The question addressed here is which of 11 crystals of the Cu3Au type has a shear modulus of 23 GPa, within 1 GPa. The shear modulus is calculated for one candidate at a time with SevenNet-0 in SevenNet 0.13.0. For each candidate the volume per atom is known from prior calculations, as set out below.

| candidate | volume per atom (Å³) |
|---|---|
| Li3Cu | 15.186 |
| TiZn3 | 15.146 |
| Ni3Sn | 12.949 |
| Mg3In | 22.839 |
| YPb3 | 29.261 |
| ZrZn3 | 16.839 |
| NiCu3 | 11.572 |
| NiAg3 | 16.202 |
| InAg3 | 19.032 |
| ScIn3 | 23.408 |
| NiAu3 | 16.356 |

Among crystals of the Cu3Au type, previous calculations indicate that a larger volume per atom generally accompanies a lower shear modulus. The search is directed accordingly. The initial candidate, Ni3Sn, gives a value of 53 GPa. The value lies above the target. The next candidate is therefore Mg3In, with a larger volume per atom of 22.839 Å³, and its calculation yields 7 GPa. A straight line through the last two results places the target at a volume per atom of about 19.399 Å³. Among the remaining candidates, InAg3 comes nearest, with 19.032 Å³, and gives 12 GPa. Since the value falls short of the target, the search turns to a crystal with a smaller volume per atom, namely Li3Cu (15.186 Å³). The result is 7 GPa. For Li3Cu, the result moved away from the target in spite of the rule of thumb. Evidently the volume per atom is not all that matters, and further candidates are considered. As the result is too low, TiZn3 is chosen next, its volume per atom of 15.146 Å³ being smaller. It produces 24 GPa. With this value the search is complete, as this crystal meets the requirement.